### Pressure required for a target density in Si2N2O (Cmc2_1)

This entry documents a search for the pressure at which Si2N2O (Cmc2_1) attains a density of 2.94 g/cm³ (tolerance 0.02 g/cm³), using LDA in Quantum ESPRESSO. Calculations are available only at the following settings: 0, 4, 8 and 12 GPa.

Starting at 0 GPa, the value obtained is 2.83 g/cm³.

As pressure raises the density, and the value obtained so far was too low, the search continued with 4 GPa. The result was 2.93 g/cm³.

The search therefore ends, having required two runs in total.